The aim is to find the share of Mn replaced by Ti that brings the lattice parameter a of Ca2Mn3O8 (C2/m) to 11.066 Å, within 0.004 Å. Each run is a PET-OMat-S+D3(BJ) calculation in UPET 0.3.1. For reference, the available settings are 0, 33.3, 66.7 and 100 %, and no others.

A first run is made at 100 %. The result is 11.125 Å. A value above the target at the outermost setting leaves settings on one side only. The next, 66.7 %, yields 11.114 Å. The last step went the right way but not far enough, so the next run is at 33.3 %, further on. It gives 11.068 Å. With this, the target of 11.066 Å is reached within the tolerance, and no further runs are needed.